Among 14 films with (11-20) faces, the one with a surface energy of 1.31 J/m² is to be found, to within 0.06 J/m². The candidates are calculated one at a time in SevenNet with SevenNet-0+D3(BJ). The mean nearest-neighbour distance of each candidate is known from earlier calculations and is listed in the following table.

```
candidate	crystal structure	film	mean nearest-neighbour distance (Å)
BaNiF6(11-20)	R-3m	7.3 Å	1.9170
ZnSiN2(11-20)	R-3m	8.5 Å	1.8538
Mg2ZnCdS4(11-20)	P3m1	6.0 Å	2.3720
AlGa2N3(11-20)	P3m1	9.5 Å	1.8837
LiTaO3(11-20)	R3c	10.3 Å	1.9046
MgSnO3(11-20)	R-3	5.3 Å	2.0137
La2SeO2(11-20)	P-3m1	8.1 Å	2.4539
AlGa2Sb3(11-20)	P3m1	6.5 Å	2.6380
AlInCdO4(11-20)	R3m	5.0 Å	1.9562
La3YO6(11-20)	P3m1	5.8 Å	2.2455
Ga2CuAgO4(11-20)	P-6m2	6.0 Å	1.9031
GaIn4P5(11-20)	R3m	6.2 Å	2.4753
NaRhO2(11-20)	R-3m	6.2 Å	2.0911
InGaZnO4(11-20)	R3m	8.4 Å	1.9580
```

Among films with (11-20) faces, a larger mean nearest-neighbour distance has mostly been found together with a lower surface energy in earlier results. The search is guided by this rule. First, GaIn4P5(11-20) is calculated, and a value of 0.76 J/m² is found. The result lies below the target. For this reason La3YO6(11-20) is taken next, as its mean nearest-neighbour distance is smaller (2.2455 Å). A value of 1.31 J/m² is obtained. This result lies within the tolerance, and the search among the crystals is stopped here after two runs.